This search looks for the pressure that brings the lattice parameter a of BaHfGa2O6 (I-42m) to 5.4671 Å, to within 0.0060 Å, using PET-OMat-S in UPET. Runs are available at 0, 1.5, 3, 4.5 and 6 GPa and at no other settings.

Starting at 6 GPa, the calculation returns 5.4417 Å.

It is known that pressure usually shortens the lattice parameters. Since the value found so far is too low, the search shifts accordingly to 4.5 GPa, where the result is 5.4662 Å. That falls inside the tolerance, which brings the search to a close.